## Finding the biaxial strain in the (001) plane that gives BaCuTe2 (P4/nmm) a chosen density

This page records a search for the biaxial strain in the (001) plane at which the density of BaCuTe2 (P4/nmm) comes to 6.050 g/cm³, with a tolerance of 0.006 g/cm³. All runs use r2SCAN in VASP. We can run calculations at -0.5, 0, +0.5 and +1 % and at no other settings.

A first calculation at 0 % yields 6.090 g/cm³. The current value is too high. It is known that stretching a crystal usually lowers its density, so +0.5 % is the sensible next step. The run at +0.5 % gives 6.050 g/cm³. That is within the tolerance, and the search is complete.